# Searching films with (100) faces for a chosen ionisation energy

We want to find, among 11 films with (100) faces, a crystal whose ionisation energy is 5.4 eV, allowing 0.1 eV. The ionisation energy is calculated for one candidate after another with PBEsol in GPAW 26.7.0. Before choosing, we list the band gap of each candidate, which earlier calculations have already provided.

```
candidate        crystal structure    film  band gap (eV)
BaSrTiO4(100)                 I4mm   5.9 Å          1.782
Li2CdSiO4(100)                C2/m  19.2 Å          2.029
Ca3H2I4(100)                I4/mmm  17.9 Å          2.548
RbGeCl3(100)                P2_1/m  10.9 Å          3.701
Zn6TeSe3S2(100)                 C2   6.0 Å          1.652
IrSbTe(100)                 Pca2_1   6.4 Å          0.443
TiO2(100)                     C2/m  11.7 Å          2.700
Ca2Sb(100)                  I4/mmm   4.7 Å          0.402
K2MgCl4(100)                I4/mmm   9.8 Å          4.534
Si2GeC(100)                 Pmn2_1   6.5 Å          0.482
LiGaS2(100)                 Pmn2_1   9.5 Å          2.389
```

Among films with (100) faces, a larger band gap has mostly gone with a higher ionisation energy in earlier results. We use this to decide which candidate to try.

1. For TiO2(100), the first candidate, the ionisation energy is 7.6 eV.
2. That is too high, so we turn to a crystal with a smaller band gap: Si2GeC(100), whose band gap is 0.482 eV. It gives 5.0 eV.
3. The result falls short of the target. Next comes Zn6TeSe3S2(100), with a larger band gap of 1.652 eV, and it gives 5.4 eV.

This crystal satisfies the requirement, and we can stop after three runs.